Our aim is to find the biaxial strain in the (10-10) plane at which Mn3Ge (P6_3/mmc) has a mean nearest-neighbour distance of 2.463 Å, within 0.002 Å. To this end we carry out a series of PBE calculations in GPAW. In answering this, we are restricted to the settings at which a run can be made, namely 0, +1.2, +2.4 and +3.6 %.

The first run, at 0 %, gives 2.520 Å. The first run was made at one end of the range of settings, and its value came out too high. Only settings on one side of it are left to try, so we turn next to +2.4 %, which gives 2.468 Å.

The direction was right and the step too short, so we continue to +3.6 % and find 2.464 Å. This meets the target of 2.463 Å within the tolerance, which brings the search to an end.